The question here is which of 13 crystals of space group P4/mmm reaches a longitudinal speed of sound of 8.8 km/s, within 0.2 km/s. Candidates are calculated one after the other with PBEsol, using VASP. For each candidate, the volume per atom is already known from previous calculations. These values are listed below.

```
candidate  volume per atom (Å³)
Ti2Al5Co                  14.53
ZrTiN2                    10.71
TaRh                      15.38
Mn2ZnAl                   12.75
NiAgRu2                   13.41
CdSnO2                    14.46
Sr2TeSe                   33.16
CuRu3                     12.97
CsSnI2Cl                  42.16
Ti2CN                      9.58
TaVC2                     10.02
ZrZn2In                   17.70
TaPd                      15.76
```

Within crystals of space group P4/mmm, previous results show an opposite trend between the two properties: as the volume per atom increases, the longitudinal speed of sound mostly decreases. The next candidate is chosen with this in mind.

1. The search begins with CuRu3, which gives 6.3 km/s.
2. The last result is too low, so a crystal with a smaller volume per atom is next: Ti2CN, whose volume per atom is 9.58 Å³. It gives 10.4 km/s.
3. A linear estimate from the last two results places the target near a volume per atom of 10.90 Å³. The closest remaining candidate is ZrTiN2, at 10.71 Å³. It gives 8.8 km/s.

The search stops here, since this crystal is the one that was looked for.